At which share of Sn replaced by Si does the band gap of SnO2 (rutile) hit 4.413 eV, within 0.200 eV? We find out by running r2SCAN calculations in VASP. The crystal structures had been relaxed beforehand with PBEsol. The choice is restricted to the settings we can actually run, which are 0, 25, 50, 75 and 100 %.

We start at 0 % and get 1.584 eV. The starting run used an end-of-range setting, and the result undershot. Only one side is left to try, so 25 % comes next, with a result of 2.118 eV. The last step went the right way but not far enough, so we go further, to 50 %. It gives 3.129 eV. A linear estimate from the last two points puts the target near 82 %, so we run the closest setting, 75 %, and get 4.388 eV. Close enough to the target of 4.413 eV, so we are done after four runs.